The goal is a lattice parameter c of 8.24 Å for CuAgSn (I4mm), within 0.02 Å. We look for the pressure that gives it. The runs use PBEsol in VASP 6.6.1. There are runs at 0, 4, 8 and 16 GPa. Those are the only settings we can use.

The first run is at 16 GPa. It gives 8.19 Å. Right now we are too low. From physics, pressure usually shortens the lattice parameters. So the next run should use 4 GPa. That run gives 8.32 Å. A linear estimate from the last two points puts the target near 11.4 GPa. We run at 8 GPa, the closest available setting. That gives 8.27 Å. The target 8.24 Å lies between the results for 8 GPa and 16 GPa. These two are neighbours among the settings. Neither result is within the tolerance. The closest is 8 GPa, with 8.27 Å. A straight line between the two results reaches the target at about 11.0 GPa.